**Selection from crystals of space group Pmmm by density of states near the Fermi level**

Here the question is which of 12 crystals of space group Pmmm reaches a density of states near the Fermi level of 0.56 states/eV per atom within 0.04 states/eV per atom, answered by calculating one candidate at a time with PBE in FLEUR MaX-R8.1. All crystal structures were relaxed beforehand with PBEsol.

The mean atomic mass is already known for every candidate and is listed below.

```
candidate    mean atomic mass (u)
Al3CuPtIr                   88.63
Fe2Ni2Pt3Ir                125.82
Ti2ZnSn                     69.96
HfNb3Si4                    71.19
ZrTaV2Si4                   60.80
CoCu3                       62.39
YNbB4                       37.51
Ni3Pd2Pt3                  121.77
Mn2FePt                     90.20
Zr3HfSi4                    70.56
ZrHfTi2Si4                  59.72
Ru3Mo                       99.79
```

Among crystals of space group Pmmm, a higher mean atomic mass has mostly gone with a higher density of states near the Fermi level in earlier results, and the choice of candidates follows this trend.

The first candidate is Mn2FePt, with a calculated density of states near the Fermi level of 1.41 states/eV per atom.

The value lies above the target. The search therefore moves to YNbB4, whose mean atomic mass of 37.51 u is lower, and obtains 0.13 states/eV per atom.

The linear estimate based on the last two results is a mean atomic mass of about 55.21 u. Of the candidates not yet calculated, ZrHfTi2Si4 (59.72 u) lies nearest and yields 0.55 states/eV per atom.

Hence this crystal is the one being looked for, and no further candidates need to be examined.